We looked for a crystal with a maximum zone-centre phonon frequency without LO shift of 377.0 cm⁻¹, within 10.0 cm⁻¹, among 8 crystals of space group P4/nmm that contain lead. Each candidate was calculated in turn with PET-OMat-S in UPET 0.3.1. Previous calculations supplied the volume per atom of all candidates, which are set out in the following table.

```
candidate,volume per atom (Å³)
TiBeCdPb2,24.2
NaPbSb,34.6
CaMnPb,26.2
MnPbPF,17.3
ZrCuPb2,22.1
ThPb2,31.5
PbClF,21.1
SrTiBePb2,24.9
```

Previous results had indicated that, among crystals of space group P4/nmm that contain lead, a larger volume per atom usually meant a lower maximum zone-centre phonon frequency without LO shift, and candidates were chosen with this in view.

The search began with TiBeCdPb2, which gave 438.7 cm⁻¹. The result exceeded the target, and a candidate with a larger volume per atom was chosen, CaMnPb at 26.2 Å³. This gave 182.2 cm⁻¹. By a linear estimate through the last two results, the target lay at a volume per atom of about 24.7 Å³. Of those not yet calculated, SrTiBePb2, at 24.9 Å³, came closest. It gave 379.4 cm⁻¹. This crystal was therefore the one sought, and the search ended after three runs.